The formation energy of crystals of three elements and a search for a chosen value

We are looking for a crystal among 11 crystals of three elements whose formation energy is −1.65 eV/atom to within 0.07 eV/atom. The formation energy is calculated for one candidate after another, using MACE-MPA-0 in MACE 0.3.16.

We begin with what earlier calculations tell us: the mean nearest-neighbour distance of every candidate, shown in the table below.

| candidate | structure | mean nearest-neighbour distance (Å) |
|---|---|---|
| VMoTe2 | P-3m1 | 2.739 |
| Si5GeC4 | P3m1 | 1.952 |
| Al5InN6 | P3m1 | 1.914 |
| Sc6In2O | Fm-3m | 2.440 |
| Al3InP4 | Amm2 | 2.402 |
| Hf2CoP | P2_1/m | 2.472 |
| Ge7Sn2Pb3 | P3m1 | 2.629 |
| Hf2CrN3 | C2/c | 2.148 |
| BaSO4 | F-43m | 1.755 |
| Al3InAu2 | Fmm2 | 2.731 |
| LiMgSn | P6_3/mmc | 2.945 |

For crystals of three elements, earlier results show that the mean nearest-neighbour distance and the formation energy mostly rise together, so that a larger mean nearest-neighbour distance goes with a higher formation energy. We used this trend to pick the next candidate.

We begin the search with Al3InP4 and obtain a formation energy of −0.51 eV/atom.

That is too high. The next candidate should have a smaller mean nearest-neighbour distance, so we choose Al5InN6, with 1.914 Å, and obtain −1.15 eV/atom.

This is too high, so we next take a crystal with a smaller mean nearest-neighbour distance: BaSO4, whose mean nearest-neighbour distance is 1.755 Å. It gives −2.29 eV/atom.

At this point the search comes to an end. The rule and the results so far call for a mean nearest-neighbour distance between 1.755 Å and 1.914 Å, but every candidate still untried lies outside that range. The closest value obtained was −1.15 eV/atom, for Al5InN6.